For TiGa (P4/mmm), the maximum zone-centre phonon frequency without LO shift depends on strain along [001] under uniaxial stress. The aim is a value of 252.5 cm⁻¹, within 1.0 cm⁻¹. The calculations are done with PBE in Quantum ESPRESSO. The settings at which a calculation may be performed are restricted to -2.4, -1.2, 0, +1.2 and +2.4 %.

At 0 %, the first run yields 258.1 cm⁻¹. The value is above the target. The direction is not yet known. A second run at -1.2 % gives 263.3 cm⁻¹. A straight line through the last two runs reaches the target at about +1.3 %. The nearest available setting is +1.2 %. It gives 252.5 cm⁻¹. This result is within the tolerance. In total the search used three runs.